Which of 9 crystals that contain chlorine has a minimum direct gap of 2.9 eV, within 0.1 eV? To answer this, the minimum direct gap was calculated one candidate at a time using LDA in Elk. For the structures, I used geometries that had been relaxed earlier with r2SCAN+D3(BJ).

Each candidate is listed below together with its mean atomic mass, which was known in advance.

| candidate | mean atomic mass (u) |
|---|---|
| SnCl4 (P-43m) | 52 |
| Cd3Bi2S2Cl8 (C2/m) | 74 |
| HfCl4 (P2/c) | 64 |
| LiCl (zinc blende) | 21 |
| Hg3Bi2S2Cl8 (C2/m) | 91 |
| LiCl (rock salt) | 21 |
| LiCl (I4/mmm) | 21 |
| ZrCl4 (P2/c) | 47 |
| LiCl (CsCl type) | 21 |

For crystals that contain chlorine, earlier results indicate that a higher mean atomic mass usually goes together with a smaller minimum direct gap. This helped in deciding which candidate to try. Starting with LiCl (rock salt), the minimum direct gap comes out as 6.3 eV. The result is too high, which points to a higher mean atomic mass. The next candidate is therefore Hg3Bi2S2Cl8, with a mean atomic mass of 91 u, and it gives 2.9 eV. That is within the tolerance, which identifies this crystal as the one being searched for.